For SiGeN2O (P2_1), we search for the thickness of a film with (100) faces that gives a minimum direct gap of 2.75 eV within 0.01 eV. The calculations use PBEsol in VASP 6.6.1. Only the settings 4.8, 9.6, 14.4 and 19.2 Å are open to calculation.

At 19.2 Å, the first run yields 3.05 eV. A first result above the target at the outermost setting leaves only one direction open. The search therefore turns to 14.4 Å and finds 3.01 eV. This moves toward the target without reaching it, so the next run lies further on, at 9.6 Å. It gives 2.92 eV. The result approaches the target but does not reach it. A run further on, at 4.8 Å, gives 2.75 eV. This is close enough to the target of 2.75 eV, which ends the search after four runs.